The aim here is to find the biaxial strain in the (010) plane at which the mean nearest-neighbour distance of Sc2Ga3InN6 (Pm) reaches 2.1744 Å, within 0.0010 Å. Calculations with PET-OMat-S in UPET provide the answer. Runs are available at -1.5, -0.75, 0, +0.75 and +1.5 % and at no other settings.

At 0 %, the opening run comes out at 2.1614 Å. So far the result is too low. Physics offers a guide here: stretching a crystal usually moves its atoms apart. Following that hint, the next run uses +1.5 % and yields 2.1748 Å. This result is close enough to the target of 2.1744 Å, and the search stops.